For ZnSe (zinc blende), I want the pressure that puts the lattice parameter a at 5.5150 Å, within 0.0020 Å. The runs use LDA in Quantum ESPRESSO. My calculations cover 0, 0.5, 1 and 2 GPa and nothing else.

My first run is at 0 GPa and yields 5.5642 Å. The last result was too high. Since pressure usually shortens the lattice parameters, the target lies toward 1 GPa, and that run gave 5.5395 Å.

From a straight line through the last two points, the target should lie at about 1.99 GPa. The closest setting I can use is 2 GPa, and it gives 5.5163 Å. That is close enough to the target of 5.5150 Å, and the search ends here.